This section asks which biaxial strain in the (001) plane gives GaNi2As (Pmc2_1) an in-plane stress of 1.617 GPa, within 0.200 GPa, and answers it with MACE-MPA-0 calculations in MACE. Calculations can be done at -2, -1, +1 and +2 % and at no other setting.

The search begins at +1 %, with a result of 1.077 GPa. It is known that more stretching needs more tensile stress. With the current value too low, the search continues at +2 %, which yields 2.081 GPa. The neighbouring settings +1 % and +2 % give results on either side of 1.617 GPa, but neither lies within the tolerance. The closer of the two is +2 %, with 2.081 GPa. A straight line between the two results reaches 1.617 GPa at about +1.5 %.